This section searches 13 crystals that contain scandium for one whose Young's modulus equals 52 GPa, allowing a deviation of 10 GPa. Each candidate is calculated separately in UPET 0.3.1 with PET-OMat-S.

The following table lists the formation energy of the candidates, taken from earlier calculations.

| candidate | structure | formation energy (eV/atom) |
|---|---|---|
| Sc3Al4GaN8 | R-3m | -1.3083 |
| ScAl2InN4 | P2/m | -0.9440 |
| Y2Sc5InN8 | Pm | -1.6032 |
| ScHf3Ti4Si8 | Pm | -0.7742 |
| Sc2AlInN4 | R-3m | -1.1442 |
| YScIr4 | F-43m | -0.7773 |
| ErScGaAu | F-43m | -0.6930 |
| NaSc3HgSb2As2 | Cmm2 | -0.4072 |
| Sc4InN5 | I4/m | -1.5030 |
| Sc4GaN5 | I4/m | -1.5497 |
| ScAgS2 | P3m1 | -1.2231 |
| YSc3GaN5 | R3m | -1.4919 |
| ScAlAs2 | P3m1 | -0.6219 |

As earlier results for crystals that contain scandium show, those with a higher formation energy mostly have a lower Young's modulus, and this relationship informs the order in which candidates are examined.

For Sc3Al4GaN8, the first crystal considered, the Young's modulus comes out as 357 GPa. Since the result exceeds the target, the next candidate is chosen with a higher formation energy. This is NaSc3HgSb2As2, with a formation energy of -0.4072 eV/atom, and its calculation yields 29 GPa. Since the result falls short of the target, the next candidate is chosen with a lower formation energy. This is ScAlAs2, with a formation energy of -0.6219 eV/atom, and its calculation yields 36 GPa. A linear estimate from the last two results puts the target near a formation energy of -1.1126 eV/atom. The closest remaining candidate is Sc2AlInN4 (-1.1442 eV/atom), which yields 275 GPa. The straight line defined by the last two results reaches the target at a formation energy of approximately -0.6569 eV/atom. The next calculation is therefore made for ErScGaAu, whose formation energy of -0.6930 eV/atom is closest, and gives 58 GPa. This crystal is therefore the one that was sought, and the search ends after five runs.